The 13 candidates are crystals that contain lead, and the aim is a Young's modulus of 66 GPa within 7 GPa. Calculations use MACE-MPA-0 in MACE 0.3.16, one candidate per run. The candidates and their mean nearest-neighbour distance, taken from earlier calculations:

```
candidate   structure  mean nearest-neighbour distance (Å)
GeSnPb3            Cm                                2.832
Ba3PbS4         Pm-3m                                3.174
Zr4ZnPbC2       P-6m2                                2.500
Ge4SnPb3         Pmm2                                2.713
BaPb5          P6/mmm                                3.340
Ga2HgPb2O6       R-3m                                1.960
Ba2SnPbO6       Fm-3m                                2.279
SnPb3Te4         Cmmm                                3.247
Zn3PbSe4        Pm-3m                                2.812
TaAlPb2O6       Fm-3m                                2.135
PbF2         fluorite                                2.603
BaSn2PbO6        Pmm2                                2.204
ZrTiPb2O6      P4/mmm                                2.177
```

Among crystals that contain lead, a larger mean nearest-neighbour distance has mostly gone with a lower Young's modulus in earlier results. The choice is guided by this.

A first calculation, for Ba2SnPbO6, gives 170 GPa.

Above target, so the next candidate has a larger mean nearest-neighbour distance: GeSnPb3 at 2.832 Å, giving 21 GPa.

A linear estimate from the last two results places the target near a mean nearest-neighbour distance of 2.665 Å. The closest remaining candidate, Ge4SnPb3 at 2.713 Å, gives 34 GPa.

A straight line through the last two results puts the target at a mean nearest-neighbour distance of about 2.420 Å. Of those left, Zr4ZnPbC2 comes nearest (2.500 Å) and gives 146 GPa.

From a straight line through the two latest results, a mean nearest-neighbour distance of about 2.652 Å is expected to meet the target. PbF2, with 2.603 Å, is nearest among the remaining ones. Result: 65 GPa.

This crystal meets the target. The search was completed in five runs.